Here it is shown how one of 12 crystals of the CsCl type can be found with a density within 0.30 g/cm³ of 12.24 g/cm³. Each calculation is made with PET-OMat-S in UPET and covers a single candidate.

The mean atomic mass of each candidate is already known and is listed in the following table.

```
candidate  mean atomic mass (u)
TaV                         116
ZrRu                         96
HfPd                        142
MgCu                         44
ZrIn                        103
TaAg                        144
MgAu                        111
GaIr                        131
LiPb                        107
MgAg                         66
LuMg                        100
AgAu                        152
```

For crystals of the CsCl type, the mean atomic mass and the density have mostly risen together in earlier results: a higher mean atomic mass went with a higher density. The next candidate is chosen on this basis. The calculation is first made for ZrRu, giving 9.13 g/cm³. The value is too low. The next candidate is therefore GaIr, whose mean atomic mass of 131 u is higher, and 15.21 g/cm³ is found for it. By a linear estimate through the last two points, a mean atomic mass of about 114 u would be needed. Of the candidates not yet calculated, TaV comes nearest, at 116 u, and its result is 12.09 g/cm³. The target, 12.24 g/cm³, is met within the tolerance, so the search ends with this crystal after three runs.